Question: at which share of Se replaced by S does the band gap of KLiSe (P4/nmm) reach 2.70 eV, within 0.03 eV? We answer this with PBEsol calculations in VASP. Only the settings 0, 25, 50, 75 and 100 % are available for runs.

We start at 50 %. The result is 2.82 eV. This is too high. One run does not show which way to go, so we try 0 % next. It gives 2.58 eV. From a linear estimate, the target lies at about 25 %. We pick 25 %, the nearest available setting, and get 2.69 eV. That is close enough to 2.70 eV. We stop after three runs.